For TiSi (Pnma), the work function depends on the thickness of a film with (010) faces. The aim is a work function of 4.34 eV, within 0.02 eV. We calculate it with r2SCAN in the unnamed plane-wave code. Runs are possible at 3.6, 5.5, 7.3 and 9.1 Å, and at no other setting.

The first setting is 5.5 Å. It gives 4.13 eV. The value is too low, but one run gives no direction. A further run at 9.1 Å is needed. It yields 3.94 eV. This step took us in the wrong direction. A run at 3.6 Å, on the other side, gives 4.33 eV. The result is close enough to 4.34 eV. The search is complete after three runs.